The question for Al2O3 (C2/m) is this: at which thickness of a film with (001) faces does its surface energy come to 1.145 J/m², within 0.030 J/m²? Calculations with PBEsol in Quantum ESPRESSO 7.5 will tell us. The calculations, however, can be carried out only at 5.5, 10.9, 16.4 and 21.9 Å, so any answer has to come from among these settings.

Starting at 10.9 Å, we obtain 1.654 J/m².
The value is above the target, but from one run alone we cannot tell in which direction to go. A second run at 5.5 Å gives 1.130 J/m².
Since this is within the tolerance of the target, the search ends at this point.